For AlP (zinc blende), the share of Al replaced by B is sought that yields a mean nearest-neighbour distance of 2.1065 Å, with a tolerance of 0.0100 Å. Answers are obtained from vdW-DF-C09 calculations carried out with SIESTA 5.4.2. In the present work, only the settings 0, 25, 50, 75 and 100 % were accessible to calculation.

A first calculation is made at 50 %, giving 2.1313 Å.

The result exceeds the target. As the direction of the dependence is not yet known, a further run at 75 % is performed, yielding 2.0703 Å.

The search concludes without a suitable setting. Between the neighbouring settings 50 % and 75 % the result passes through the target of 2.1065 Å, yet neither value is within the tolerance. Of the two, 50 % comes closest, with 2.1313 Å, and a linear estimate places the target at roughly 60 %.